Of 12 crystals that contain silicon, we looked for one with a static permittivity of 5.79 to within 0.60, calculating the static permittivity with LDA in VASP for one candidate at a time. From earlier calculations, the candidates had the following values of minimum direct gap:

```
candidate  structure  minimum direct gap (eV)
LuTaSi2O8      I-4m2                      3.7
Si2N2O        Cmc2_1                      5.0
HfSiO4          Cmmm                      1.8
HfSi2N4          R3m                      2.4
Si2GeN4          R3m                      2.6
SiO2        P4_32_12                      5.5
SiO2          P3_221                      6.1
SiO2          rutile                      5.7
MgZnSi2O6         R3                      5.0
SiO2        P4_2/mnm                      5.7
SiGeSnN4      P2_1/m                      1.9
SiC3           P-4m2                      1.7
```

We relied on a trend seen earlier for crystals that contain silicon, where those with a larger minimum direct gap mostly had a lower static permittivity.

The first candidate was SiC3, with a static permittivity of 8.71. Too high: the next choice was Si2GeN4, whose minimum direct gap was larger at 2.6 eV. The result was 13.02. The step to Si2GeN4 led away from the target, against expectation, so the minimum direct gap did not tell the whole story. The search continued. Since the result was too high, we chose Si2N2O, with a larger minimum direct gap of 5.0 eV. It gave 6.19. With this result the crystal was identified, and the search was complete.